The question here is which of 14 crystals of space group P4/mmm has a formation energy of −0.531 eV/atom, within 0.100 eV/atom. The formation energy is calculated with PBEsol in Quantum ESPRESSO, one candidate at a time. Earlier calculations provide the mean nearest-neighbour distance of each candidate, and we list these values here.

```
candidate  mean nearest-neighbour distance (Å)
ZrAlC2                                  2.2138
KYHf2O6                                 2.1778
CuGePF                                  2.2093
Al3RhIr2                                2.5779
Ge2SeS                                  2.7266
Al3AuRu2                                2.5701
K2NiCl4                                 2.4583
NbOF2                                   1.9751
SrTi3O6                                 2.0621
AlCoNi6                                 2.4465
Ti2ZnNi                                 2.6053
TiMo3                                   2.7024
NbGaPb2O6                               2.1089
SrCaW2Se6                               2.6456
```

The choice is guided by a trend seen in earlier results for crystals of space group P4/mmm: a larger mean nearest-neighbour distance mostly comes with a higher formation energy.

Starting with AlCoNi6, we obtain −0.202 eV/atom. Since the result is too high, we move to ZrAlC2, whose mean nearest-neighbour distance of 2.2138 Å is smaller. Its result is −0.017 eV/atom. The result for ZrAlC2 moved away from the target, against the rule of thumb, so the mean nearest-neighbour distance is evidently not all that matters. Being above the target, this points to a smaller mean nearest-neighbour distance, so we try SrTi3O6 at 2.0621 Å. It yields −2.785 eV/atom. Joining the two most recent results by a straight line, the target should lie at a mean nearest-neighbour distance of roughly 2.1856 Å. We therefore try KYHf2O6 (2.1778 Å) and obtain −3.247 eV/atom. Against expectation, KYHf2O6 moved away from the target, a reminder that the mean nearest-neighbour distance is only a rough guide. Being below the target, this points to a larger mean nearest-neighbour distance, so we try CuGePF at 2.2093 Å. It yields −0.543 eV/atom. It matches the target of −0.531 eV/atom, and the search stops with this crystal.